For FeCo5 (P-6m2), the share of Co replaced by Ni is varied until the lattice parameter c is 12.0438 Å within 0.0008 Å. All runs use PBEsol in the unnamed plane-wave code. No settings other than 0, 2.22, 5 and 20 % are available for runs.

At 0 % the result is 12.0417 Å. Run one, at the limit of the range, gave too low a value, which leaves the settings on one side. Of these, 5 % is next and yields 12.0478 Å. A linear estimate through the last two results gives about 1.7 %. Nearest available is 2.22 %: 12.0438 Å. This meets the target within the tolerance. The search ends after three runs.